**A search over the pressure for a given c-axis product of resistivity and mean free path of In (I4/mmm)**

We wanted to find the pressure at which the c-axis product of resistivity and mean free path of In (I4/mmm) came to 6.178 ×10⁻¹⁶ Ω m², within 0.090 ×10⁻¹⁶ Ω m², and answered this with PBE calculations in Quantum ESPRESSO. The available settings were 0, 2, 4 and 8 GPa, and no calculations were made between or beyond them.

We began at 0 GPa and obtained 7.872 ×10⁻¹⁶ Ω m². With the first run at the end of the available range and its result too high, every remaining candidate lay on one side. We took 4 GPa next and obtained 7.474 ×10⁻¹⁶ Ω m². Since the last step had not gone far enough, we continued to 8 GPa, which gave 6.122 ×10⁻¹⁶ Ω m². The result was close enough to 6.178 ×10⁻¹⁶ Ω m², within the tolerance, and the search stopped here.